## Finding the strain along [11-20] under uniaxial stress that gives MoS2 (P6_3/mmc) the minimum direct gap I want

To find the strain along [11-20] under uniaxial stress at which MoS2 (P6_3/mmc) has a minimum direct gap of 1.712 eV (within 0.006 eV), I ran a series of rev-vdW-DF2 calculations with VASP 6.6.1. The calculations can only be done at -1, 0, +1 and +2 %, not at values in between.

The search begins at 0 %, which gives 1.670 eV. The value is below the target. With only one run there is no way to know which direction helps, so a second calculation at +2 % follows and yields 1.588 eV. From a straight line through the last two runs, the target should be met at around -1.0 %. The closest setting is -1 %, and it gives 1.712 eV. This is close enough to the target of 1.712 eV, and the search ends after three runs.